Which of 9 crystals of space group P-62m has an elastic constant C33 of 146.7 GPa, within 9.0 GPa? The elastic constant C33 is calculated for one candidate at a time with PET-OMat-S in UPET. The table below lists the volume per atom of the candidates, as obtained in earlier calculations.

```
candidate,volume per atom (Å³)
K5AgSe3,37.79
Y3VO6,17.29
TaP,17.97
NiRuSi,12.51
Cs5AgSe3,48.10
Pt6Si2Ge,15.26
Y3Te3N,28.41
Zr6GaTe2,21.96
Rb5AgSe3,42.65
```

Among crystals of space group P-62m, a larger volume per atom has mostly gone together with a lower elastic constant C33 in earlier results, and the choice of candidates is guided by this.

We start with Y3VO6, which gives 252.9 GPa.

Since the result is too high, the next candidate should have a larger volume per atom. We choose Y3Te3N, with 28.41 Å³, and obtain 107.2 GPa.

A straight line through the last two results puts the target at a volume per atom of about 25.40 Å³. Of the crystals left, Zr6GaTe2 comes nearest, with 21.96 Å³, and gives 150.9 GPa.

This crystal is therefore the one that was sought, and the search ends after three runs.